We wish to determine the biaxial strain in the (0001) plane that brings the mean nearest-neighbour distance of MoTeS (P3m1) to 2.5981 Å, to within 0.0010 Å. The calculations are made in the unnamed code with rVV10. In the present case, a calculation can be run at -2, -1, 0, +1 and +2 % only.

A first calculation is made at 0 %. The result is 2.5825 Å. Our result is too low, and we use what is known to decide the next step. As stretching a crystal usually moves its atoms apart, the appropriate setting is +1 %. With it we obtain 2.5900 Å. A linear estimate from the last two runs places the target near +2.1 %. The closest setting we can use is +2 %, and there the result is 2.5979 Å. The result meets the target of 2.5981 Å within the tolerance, and no further runs are needed.